### Selecting from crystals that contain sulfur by band gap

Among 8 crystals that contain sulfur, one with a band gap of 1.33 eV is sought. The tolerance is 0.05 eV. Candidates are calculated one after another with PBE+D3(BJ) in GPAW. Before these calculations, all structures were relaxed with PBEsol.

The table below lists the known mean atomic mass of each candidate.

| candidate | structure | mean atomic mass (u) |
|---|---|---|
| CdHgSnS4 | I-4 | 79.99 |
| MgZn3S4 | Pm | 43.59 |
| GaInCu2S4 | I-4 | 54.98 |
| ZnHgS2 | P4/mmm | 82.52 |
| Zn3Cd3SeS5 | Cm | 64.39 |
| Ag3AsS4 | Pmn2_1 | 65.85 |
| CdHgSeS | P3m1 | 106.01 |
| Hg2SeS | P3m1 | 128.05 |

Within crystals that contain sulfur, the band gap is mostly smaller where the mean atomic mass is higher. This rule from earlier results directs the search. The search starts with CdHgSeS. The result is 0.00 eV. This is below the target. The next crystal is Zn3Cd3SeS5, whose mean atomic mass of 64.39 u is lower. It gives 1.34 eV. The result matches the target of 1.33 eV within the tolerance. The search ends with this crystal.